Volume per atom of Li2TaNbO6 (R3) and the strain along [0001] under uniaxial stress required for a given value

Which strain along [0001] under uniaxial stress gives Li2TaNbO6 (R3) a volume per atom of 10.43 Å³, to a tolerance of 0.01 Å³? Runs with PET-MAD-S 1.6 in UPET settle the question. Calculations are available at the following settings only: -2.25, -1.5, -0.75 and 0 %.

Starting at −0.75 %, one obtains 10.46 Å³.

It is known that stretching a crystal usually gives it more volume. With the current value too high, the appropriate next setting is therefore −1.5 %, giving 10.43 Å³. This falls within the tolerance of the target, so the search ends.